At which pressure does the lattice parameter a of Ba2HfTiO6 (P4/mmm) reach 4.045 Å, within 0.004 Å? Calculations with PET-MAD-S 1.6 in UPET should answer this. Keep in mind that runs are restricted to 0, 2.5, 5, 7.5 and 10 GPa.

Run one is at 0 GPa and yields 4.103 Å. So far the result is too high. We know that pressure usually shortens the lattice parameters. That points to 5 GPa, which gives 4.064 Å.

Going by a straight line through the last two results, the target should be near 7.4 GPa. At 7.5 GPa, the nearest setting, we get 4.046 Å. This meets the target, and we stop.